We seek the biaxial strain in the (010) plane at which ZnBe10CdO12 (P1) has a band gap of 3.085 eV, to within 0.010 eV, and we use PBE in Quantum ESPRESSO 7.5 to find it. We can run the calculation only at 0, +1, +2 and +3 %.

We start the search at 0 %, which gives 3.255 eV. An extreme setting starts the search, and its result exceeds the target. This leaves candidates on one side only. Among them, +1 % comes next and gives 3.169 eV. A straight line through the last two runs reaches the target at about +2.0 %. The nearest available setting is +2 %, and it gives 3.080 eV. Here the result reaches the target of 3.085 eV within the tolerance, and the search ends.